Target: shear modulus of 26.42 GPa, tolerance 4.00 GPa. Candidates: 9 crystals of space group P-4m2. Method: GFN1-xTB. Program: tblite. Calculations are made one candidate at a time.

The candidates and their volume per atom, as obtained in earlier calculations:

\begin{tabular}{lr}
\hline
candidate & volume per atom (Å³) \\
\hline
NbSi3C4 & 12.0 \\
Si5Sn3 & 25.7 \\
SiGeSn2 & 27.9 \\
Ge3C & 18.3 \\
Si14GeSn & 22.6 \\
Al3AsP2 & 21.5 \\
B2AsP & 12.5 \\
SiGeC6 & 8.4 \\
Si7Sn & 23.0 \\
\hline
\end{tabular}

The choice is guided by earlier results for crystals of space group P-4m2: in these, the shear modulus is mostly lower where the volume per atom is larger.

For Si14GeSn, the first crystal calculated, the shear modulus comes out as 41.60 GPa. The value is too high. Si7Sn, with its larger volume per atom of 23.0 Å³, is calculated next and yields 38.62 GPa. To lower the result, Si5Sn3 is chosen, whose volume per atom is larger (25.7 Å³). Its value is 28.01 GPa. The search is complete: the crystal sought has been identified after three runs.